Screening crystals that contain fluorine by volume per atom

Here the task is to find, among 9 crystals that contain fluorine, a crystal whose volume per atom is 8.36 Å³, with a tolerance of 0.50 Å³. Each candidate is calculated separately with PET-MAD-S 1.6+D3(BJ), running UPET.

I already know the mean atomic mass of all candidates. Here it is:

```
candidate  structure  mean atomic mass (u)
CaClF         P4/nmm                 31.51
AlAuF4          Cmmm                 49.99
GaH4NF4       I4/mcm                 16.38
CsLaNF           R3m                 76.21
Rb2CaZnF6     P4/mmm                 39.04
CaF2          rutile                 26.02
ScAl2F9       P4/mmm                 22.49
CsK3F4         Pm-3m                 40.77
LiHF2           R-3m                 11.49
```

For crystals that contain fluorine, I know from earlier results that the volume per atom mostly rises with the mean atomic mass. Where I need a larger volume per atom, I pick a candidate whose mean atomic mass is higher.

1. Starting with CaF2, I get 15.77 Å³.
2. Since the value lies above the target, I choose a crystal with a lower mean atomic mass. This is LiHF2 (11.49 u), which gives 8.18 Å³.

That meets the target 8.36 Å³ within the tolerance, so the search ends with this crystal.